Candidates are taken from 10 crystals of space group Amm2 and calculated one by one with Quantum ESPRESSO at the PBE level, until one has a minimum direct gap within 0.100 eV of 1.407 eV. Crystal structures were relaxed with r2SCAN before these calculations. Mean atomic mass is already known for each candidate:

```
candidate    mean atomic mass (u)
Sr3ZrHfTiO9                 48.30
NaLaZr2O6                   44.03
Ba2NbBiO6                   67.25
CsGeIBr2                    98.45
Zr3HfO8                     48.35
KScHf2O6                    53.70
KScSn2O6                    41.75
Y2AlIn3N6                   52.77
Sc2AlIn3N6                  45.45
CsPbIBr2                   125.36
```

For crystals of space group Amm2, earlier results indicate that the minimum direct gap is mostly smaller where the mean atomic mass is higher. Candidates are selected accordingly.

Candidate 1: Zr3HfO8, result 4.266 eV.

The value is too high. CsPbIBr2, whose mean atomic mass is higher at 125.36 u, is calculated next and gives 1.464 eV.

The crystal sought has been found, after two runs.